### Picking a crystal by its formation energy among crystals that contain sulfur

We are looking among 11 crystals that contain sulfur for one with a formation energy of −0.5538 eV/atom, give or take 0.0300 eV/atom. Each candidate is calculated separately with r2SCAN in the unnamed code.

Listed below is the known mean atomic mass for each of the candidates.

```
candidate      structure  mean atomic mass (u)
Cd4HgS5             Imm2                  81.1
InBiS2            P2_1/m                  97.0
Na2Al2SeS3            C2                  34.4
CdHg2S3             Imm2                 101.6
In4CdSb4S            R3m                 109.1
NaMoSO               R3m                  41.7
Mg3Zn3SeS5          P3m1                  42.4
Zn5CdS3O3           P3m1                  48.6
Cd5SeS4              R3m                  76.9
NaGaS2             I-42d                  39.2
Cd3Hg3Te2SeS3       P31m                 114.1
```

The choice follows a trend seen for crystals that contain sulfur. Earlier results show that a higher mean atomic mass mostly comes with a higher formation energy.

The first candidate is NaMoSO, and its formation energy comes out as −1.2399 eV/atom.

Since that is too low, we choose CdHg2S3, with a higher mean atomic mass of 101.6 u, and obtain −0.4245 eV/atom.

A linear estimate through the last two points suggests a mean atomic mass near 92.1 u. InBiS2, with 97.0 u, is the nearest candidate left, and it gives −0.5609 eV/atom.

That matches the target −0.5538 eV/atom within the tolerance, so this is the crystal we wanted.